Calculations with PBEsol in VASP are used to search 12 crystals of space group R-3m. The target is a linear thermal expansion coefficient at 300 K of 26.2 ×10⁻⁶/K, with a tolerance of 0.6 ×10⁻⁶/K. One candidate is calculated at a time. For each candidate, the bulk modulus has already been calculated. We collect these values here.

```
candidate,bulk modulus (GPa)
Bi4S3,43
Ni3O2,101
Al2PN,150
Sc2GaInN4,206
RbLuSe2,41
MgPbSe2,59
K4CdP2,18
Hf2VB6,269
CdPb3Se4,58
NaSbTe2,31
Zr2VB6,258
Ti2MoB6,288
```

Among crystals of space group R-3m, a higher bulk modulus mostly goes with a smaller linear thermal expansion coefficient at 300 K. We use this to guide the search.

1. The search starts with Ni3O2, which gives 9.0 ×10⁻⁶/K.
2. This is too low. The next candidate should have a lower bulk modulus. We take K4CdP2, with a bulk modulus of 18 GPa. It gives 26.0 ×10⁻⁶/K.

The search is complete after two runs. This is the crystal sought.